Using PBE in the unnamed code, we look for the uniaxial strain along x at which the shortest interatomic distance of Cu2ZnSnS4 (I-4) equals 2.341 Å to within 0.001 Å. Keep in mind that calculations are available only at 0, +0.75, +1.5, +2.25 and +3 %, so the answer has to be one of these settings.

The first run, at 0 %, gives 2.317 Å. So far the result is too low. Recall that stretching a crystal usually moves its atoms apart. Following that, we try +0.75 % next and obtain 2.323 Å. Drawing a straight line through the last two results, we expect the target at about +3.00 %. The nearest setting we can use is +3 %, and it gives 2.341 Å. The result lies within the tolerance, and we are done.